## Finding the biaxial strain in the (010) plane that sets the band gap of Sn2S3 (Pnma)

This search looks for the biaxial strain in the (010) plane at which Sn2S3 (Pnma) has a band gap of 0.77 eV, within 0.01 eV. Each run uses r2SCAN in the unnamed code. Geometries were taken from an rVV10 relaxation done beforehand. Runs are available only at 0, +1, +2 and +3 %.

At 0 %, the first run gives 0.71 eV. The starting setting was the most extreme one available. Its value fell short of the target. Settings on the far side do not exist, so the search moved the other way. With +2 %, the value is 0.82 eV.

A linear estimate from the last two runs puts the target near +1.1 %. The closest setting is +1 %, which gives 0.77 eV. No further runs are needed. The tolerance is met.

The following table gives every run from the text above. The rows follow the order of the runs.

| strain (%) | band gap (eV) |
|---|---|
| 0 | 0.71 |
| 2 | 0.82 |
| 1 | 0.77 |